The question is at which pressure the band gap of AlHO2 (Pmn2_1) reaches 6.617 eV, within 0.030 eV. I answered it with PBE+D3 calculations in SIESTA 5.4.2. For this one, runs can be done at 0, 2.5, 5 and 10 GPa and nowhere in between.

A first calculation at 0 GPa comes out at 5.957 eV. The first run already used the setting at the end of the range, and the value came out too low. That leaves only the settings on one side to try, so the next run was 5 GPa. It gave 6.328 eV. Drawing a straight line through the last two points puts the target near 8.9 GPa. The closest setting I can use is 10 GPa, and it gives 6.617 eV. That is within the tolerance, so the search stops here.